The aim was to find, among 16 oxygen vacancies, one whose defect formation energy is 6.390 eV to within 0.200 eV. I used PBE in CP2K 2026.2 and calculated one candidate at a time.

Values of the maximum shift of a host atom from earlier calculations are available for all candidates. They are listed here.

| candidate | crystal structure | defect | max. shift of a host atom (Å) |
|---|---|---|---|
| ZrHfO4 | Pc | O vacancy (site 1 of 4), cell of 23 atoms | 0.07 |
| Hf3TiO8 | I-42m | O vacancy (4-fold site), cell of 23 atoms | 0.16 |
| BaZr2PbO6 | Amm2 | O vacancy (6-fold site), cell of 29 atoms | 0.20 |
| TaAsO5 | Pnma | O vacancy (site 1 of 4), cell of 27 atoms | 0.33 |
| TiO2 | Pnma | O vacancy (3-fold site), cell of 23 atoms | 0.33 |
| HfTi3O8 | Pm | O vacancy (site 5 of 8), cell of 23 atoms | 0.33 |
| Sc4SnO8 | C2/m | O vacancy (next to 2 Sc and 1 Sn), cell of 25 atoms | 0.28 |
| Si3GeO8 | C2 | O vacancy (site 2 of 4), cell of 23 atoms | 0.84 |
| HfO2 | I4_1/amd | O vacancy, cell of 29 atoms | 0.04 |
| Mg2GeO4 | Imma | O vacancy (site 4 of 4), cell of 27 atoms | 0.15 |
| Zr3HfO8 | Immm | O vacancy (site 1 of 3), cell of 23 atoms | 0.07 |
| GeSn3O8 | P2/m | O vacancy (site 1 of 4), cell of 23 atoms | 0.31 |
| BaZrO3 | Cmmm | O vacancy (site 1 of 2), +1.2% biaxial strain in the (110) plane, cell of 29 atoms | 0.06 |
| SiGeO4 | Pc | O vacancy (site 1 of 4), cell of 23 atoms | 0.95 |
| HfTiPb2O6 | Pmm2 | O vacancy (next to 1 Hf and 1 Ti), cell of 39 atoms | 0.23 |
| SiO2 | C2/c | O vacancy (site 3 of 5), cell of 23 atoms | 0.21 |

I relied on a trend seen in earlier results for oxygen vacancies: where the maximum shift of a host atom is larger, the defect formation energy mostly falls.

The first candidate is the O vacancy in Si3GeO8, and its defect formation energy comes out as 4.799 eV. That is too low, so I turned next to a crystal with a smaller maximum shift of a host atom: the O vacancy in TaAsO5, whose maximum shift of a host atom is 0.33 Å. It gives 1.784 eV. The result for the O vacancy in TaAsO5 moved away from the target, against the rule of thumb, so the maximum shift of a host atom is not all that counts. I continue the search. Since the result is too low, the next candidate has a smaller maximum shift of a host atom. I chose the O vacancy in HfO2 (0.04 Å), which gives 6.684 eV. A straight line through the last two results puts the target at a maximum shift of a host atom of about 0.06 Å. Of the remaining candidates, the O vacancy in BaZrO3 comes nearest, at 0.06 Å. It gives 6.508 eV. This is the crystal sought, with a value that matches 6.390 eV within the tolerance.